Which of these 10 crystals of three elements has a density of 5.37 g/cm³, to within 0.50 g/cm³? We find out by calculating candidates one after another with PET-MAD-S 1.6 in UPET 0.3.1. Here is the known mean atomic mass for every candidate.

| candidate | structure | mean atomic mass (u) |
|---|---|---|
| TaNbRe2 | P2/m | 162 |
| ZrWO5 | I4mm | 51 |
| ZnPb2H6 | I4/mmm | 54 |
| HfNb3Si8 | C222 | 57 |
| Cd6Te5Se | P-3m1 | 116 |
| InPt5P | P4/mmm | 160 |
| LaAsS3 | P2_1/m | 62 |
| Hf4AlGa | I422 | 135 |
| CsBr2Cl | P4/mmm | 82 |
| V2Se8I | I422 | 78 |

Among crystals of three elements, those with a higher mean atomic mass mostly have a higher density as well, judging by earlier results. That shapes which candidate we try.

The first candidate is Hf4AlGa, and its density comes out at 11.30 g/cm³.

The result is above target, so a lower mean atomic mass is called for. CsBr2Cl has 82 u and comes out at 2.84 g/cm³.

That is too low, so we move to a crystal with a higher mean atomic mass: Cd6Te5Se, at 116 u. It gives 7.05 g/cm³.

That wraps up the search. Going by the results so far and the rule we used to guide it, the crystal we want should have a mean atomic mass between 82 u and 116 u, but none of the untried candidates falls in that range. The closest result was Cd6Te5Se's, at 7.05 g/cm³.